For ZnHgTeS (R3m), the task is to find the pressure at which the lattice parameter a comes to 4.08 Å, give or take 0.01 Å. The runs were done with revPBE+D3(BJ) in VASP. Since the calculations can only be done at 0, 2, 4, 6 and 8 GPa, the question really comes down to which of these settings gets closest.

Starting at 0 GPa, the value is 4.24 Å.
The current result is too high, and pressure usually shortens the lattice parameters. Putting those two together, the next setting to try was 4 GPa. It gave 4.14 Å.
The last two points, joined by a straight line, hit the target at about 6.4 GPa. The nearest setting to that is 6 GPa, which comes out at 4.11 Å.
Drawing a straight line through the last two results puts the target at roughly 8.0 GPa. The closest setting I could use is 8 GPa, and it gives 4.07 Å.
This is close enough to the target of 4.08 Å, and the search ends after four runs.